Which of 10 crystals of space group Pnma has a density of states near the Fermi level of 0.28 states/eV per atom, within 0.01 states/eV per atom? We calculate the density of states near the Fermi level for one candidate at a time with r2SCAN in GPAW. Before the calculations, each structure was relaxed using PBEsol. For guidance we use the mean atomic mass, which is known for all candidates:

```
candidate  mean atomic mass (u)
TiB                          29
HfSi                        103
YNi                          74
PtSi                        112
CoAs                         67
PdGe                         90
PtGe                        134
NiGe                         66
AuSn                        158
GaAu                        133
```

Among crystals of space group Pnma, a higher mean atomic mass has mostly gone with a lower density of states near the Fermi level in earlier results. The search uses this to choose candidates. Starting with CoAs, we get 0.56 states/eV per atom. Since the value is above the target, the next choice is GaAu, whose mean atomic mass is higher at 133 u. The result is 0.21 states/eV per atom. Drawing a straight line through the last two results gives a mean atomic mass of about 120 u for the target. Next, then, is PtSi (112 u), with 0.22 states/eV per atom. The value is too low. HfSi, with a lower mean atomic mass of 103 u, comes next and gives 0.19 states/eV per atom. The result for HfSi moved away from the target, against the rule of thumb. The mean atomic mass is therefore not all that counts, and the search goes on. We need a higher value and therefore a lower mean atomic mass. The next candidate, PdGe (90 u), yields 0.27 states/eV per atom. The search ends with this crystal, which meets the target after five runs.